# Finding a crystal with a given bulk modulus among crystals of space group Imm2 that contain phosphorus

Of 15 crystals of space group Imm2 that contain phosphorus, which reaches a bulk modulus of 44.7 GPa (tolerance 1.0 GPa)? Each candidate is calculated in turn with PET-OMat-S in UPET.

Known formation energy per candidate, taken from previous calculations:

\begin{tabular}{lr}
\hline
candidate & formation energy (eV/atom) \\
\hline
Al7Sb4P3 & -0.2916 \\
Ga3SbAsP & -0.2514 \\
Ga2InSbP2 & -0.2227 \\
AlIn4P5 & -0.3060 \\
Al2GaSbP2 & -0.3725 \\
In3AsP2 & -0.2288 \\
GaIn2Sb2P & -0.1266 \\
Al2GaAsP2 & -0.5126 \\
Al3As2P & -0.5265 \\
AlGa2Sb2P & -0.2122 \\
Ga3As2P & -0.3567 \\
Al4In4Bi4AsP3 & -0.0862 \\
In5As3P2 & -0.2287 \\
Al3In2P5 & -0.4658 \\
GaIn4As3P2 & -0.2491 \\
\hline
\end{tabular}

Among crystals of space group Imm2 that contain phosphorus, those with a higher formation energy have mostly had a lower bulk modulus in earlier results. The choice follows this trend.

Run 1: AlGa2Sb2P. Result 53.2 GPa. A higher formation energy should lower the result. Candidate Al4In4Bi4AsP3 (-0.0862 eV/atom) gives 45.0 GPa. Al4In4Bi4AsP3 meets the target with 45.0 GPa, after two runs.